Calculations with SCAN (VASP) were run on one candidate after the other to find which of 14 crystals of space group Amm2 that contain oxygen has a mean nearest-neighbour distance of 2.1002 Å, with a tolerance of 0.0100 Å.

The table that follows gives the mean atomic mass of each candidate, known in advance.

\begin{tabular}{lr}
\hline
candidate & mean atomic mass (u) \\
\hline
KLaZr2O6 & 46 \\
BaCaZr2O6 & 46 \\
SrTiO3 & 37 \\
CaTiO3 & 27 \\
BaTi2PbO6 & 54 \\
KNbO3 & 36 \\
KYSn2O6 & 46 \\
KZr2AlO6 & 34 \\
BaSrZr2O6 & 50 \\
KLaTi2O6 & 37 \\
MgZnCd2O4 & 47 \\
BaZr2PbO6 & 62 \\
Ba3SnO4 & 74 \\
BaZr2SnO6 & 53 \\
\hline
\end{tabular}

Since, for crystals of space group Amm2 that contain oxygen, a higher mean atomic mass has mostly been found together with a larger mean nearest-neighbour distance, this trend served as a guide for the choice.

1. First in line is BaSrZr2O6, yielding 2.2371 Å.
2. Too high. A crystal with a lower mean atomic mass is chosen, KNbO3 (36 u), and gives 2.0950 Å.

Because this result lies within the tolerance, this crystal is the one sought, identified after two runs.